Which strain along [010] under uniaxial stress gives AlGa2N3 (Imm2) a band gap of 2.421 eV, within 0.003 eV? Runs with PBEsol in the unnamed plane-wave code settle it. The search is limited to -1, 0, +1 and +2 %, as runs at other settings are not possible.

At +1 % the result is 2.364 eV.

The value is below the target. With one run the direction is unknown, so a second run follows at −1 %. It gives 2.421 eV.

This is within the tolerance of the target, so the search ends.